# Screening crystals that contain antimony by transverse speed of sound

Using PET-MAD-S 1.6 in UPET, we calculate the transverse speed of sound of 12 crystals that contain antimony one at a time until one reaches 2.129 km/s, within 0.040 km/s. From earlier calculations, each candidate has the following volume per atom:

| candidate | structure | volume per atom (Å³) |
|---|---|---|
| Al3In2Sb2P3 | Cm | 25.91 |
| Ga3InSb4 | Pm | 30.42 |
| Al6SbAs3P2 | Cm | 23.14 |
| Al3Ga2InSb4P2 | C2 | 26.87 |
| Ga6Sb3As2P | Pm | 25.29 |
| Al5Sb2As2P | Cm | 24.86 |
| Nb6BiSb | Pm-3 | 18.87 |
| Al3GaSbAs3 | Pm | 24.41 |
| Zr2SbAs3S12 | Pm | 28.74 |
| InAlSb2 | P-4m2 | 32.13 |
| GaInSb2 | P3m1 | 31.99 |
| Be2SiSnSb2As2 | P1 | 23.25 |

For crystals that contain antimony, earlier results link a larger volume per atom to a lower transverse speed of sound in most cases. We let this steer the search. First we calculate Al5Sb2As2P, which gives a transverse speed of sound of 3.084 km/s. Too high. A larger volume per atom should help, so we try InAlSb2 (32.13 Å³) and get 2.127 km/s. So this is the crystal we want. The search takes two runs in total.